This search goes through 13 point defects in crystals that contain zinc to find a gap between filled and empty levels of 4.91 eV within 0.20 eV. The calculations use HSE06 in the unnamed plane-wave code, one candidate at a time.

We list the distance to the site's neighbours of the candidates in the table below. The values are taken from earlier calculations.

<table>
<tr><th>candidate</th><th>crystal structure</th><th>defect</th><th>mean distance to neighbours (Å)</th></tr>
<tr><td>ZnAl2O4</td><td>spinel</td><td>Co-doped, cell of 28 atoms</td><td>1.956</td></tr>
<tr><td>ZnSnAs2</td><td>I-42d</td><td>Pb-doped, cell of 32 atoms</td><td>2.691</td></tr>
<tr><td>Zn4BeTe2Se3</td><td>Imm2</td><td>Al-doped, cell of 30 atoms</td><td>2.562</td></tr>
<tr><td>Cu2ZnSnS4</td><td>I-42m</td><td>12.5% Hf</td><td>2.409</td></tr>
<tr><td>ZnGaNO</td><td>Pca2_1</td><td>As-doped, cell of 32 atoms</td><td>2.300</td></tr>
<tr><td>ZnCuAgSnSe4</td><td>I-4</td><td>Hf-doped, cell of 32 atoms</td><td>2.533</td></tr>
<tr><td>TiZnO3</td><td>R-3</td><td>Cd-doped, cell of 40 atoms</td><td>2.258</td></tr>
<tr><td>Zn2BiSbO6</td><td>R-3</td><td>F-doped, cell of 30 atoms</td><td>2.246</td></tr>
<tr><td>Y2ZnNiO6</td><td>R-3</td><td>Cd-doped, cell of 40 atoms</td><td>2.221</td></tr>
<tr><td>Mg2Zn2Hg3Te7</td><td>Cm</td><td>4.76% Sb</td><td>2.717</td></tr>
<tr><td>Zn2GeSnAs4</td><td>I-4</td><td>In-doped, cell of 40 atoms</td><td>2.614</td></tr>
<tr><td>ZnGeSb2</td><td>I-42d</td><td>Al-doped, cell of 32 atoms</td><td>2.688</td></tr>
<tr><td>ZnGeO3</td><td>R3c</td><td>Si-doped, cell of 40 atoms</td><td>1.825</td></tr>
</table>

Earlier results for point defects in crystals that contain zinc show that those with a larger distance to the site's neighbours mostly have a smaller gap between filled and empty levels. This guides the choice among the candidates.

The search starts with Mg2Zn2Hg3Te7 with 4.76% Sb, which gives 0.00 eV. The value lies below the target. The next choice is Co-doped ZnAl2O4, with a smaller distance to the site's neighbours of 1.956 Å. It gives 4.87 eV. This crystal meets the target within the tolerance. The search is complete.